The aim was to find the share of As replaced by Bi at which the density of NiAsP (Pca2_1) reached 8.077 g/cm³, within 0.100 g/cm³. This was answered with PET-OMat-S calculations in UPET. Runs were possible only at the following settings: 0, 25, 50, 75 and 100 %.

A first run at 100 % gave 8.924 g/cm³. With the first run already at the end of the available settings and its result too high, only one side was left to search. The run at 50 % followed and gave 7.708 g/cm³. The last two runs, joined by a straight line, met the target near 65 %. The next run used 75 %, as near as was available, and gave 8.346 g/cm³. Between the neighbouring settings 50 % and 75 % the result passed through 8.077 g/cm³, but no available setting came within the tolerance. The closest result, 8.346 g/cm³, came from 75 %. A linear estimate put the crossing at about 64 %.